At which strain along [001] under uniaxial stress does the volume per atom of ZnCd5SeS5 (P2) reach 24.508 Å³, to within 0.030 Å³? We answer this with Stillinger-Weber calculations in LAMMPS 22 Jul 2025. The set of possible settings is limited to -3, -1.5, 0, +1.5 and +3 %.

Starting at -3 %, we get 24.069 Å³. The current result is too low. We know that stretching a crystal usually gives it more volume, so we move to -1.5 %, and the value there is 24.238 Å³. A straight line through the two latest results hits the target at about +0.9 %. The closest setting is +1.5 %, with a result of 24.581 Å³. The target lies between the results at -1.5 % and +1.5 %, so we try 0 %, which lies between them. It gives 24.410 Å³. Between 0 % and +1.5 % the result crosses the target of 24.508 Å³, yet neither setting is close enough. The best we can offer is +1.5 %, which gives 24.581 Å³. Interpolating linearly between the two gives an estimate of about +0.9 %.

The table below lists every run described above, in the order in which it was made.

| strain (%) | volume per atom (Å³) |
|---|---|
| -3 | 24.069 |
| -1.5 | 24.238 |
| 1.5 | 24.581 |
| 0 | 24.410 |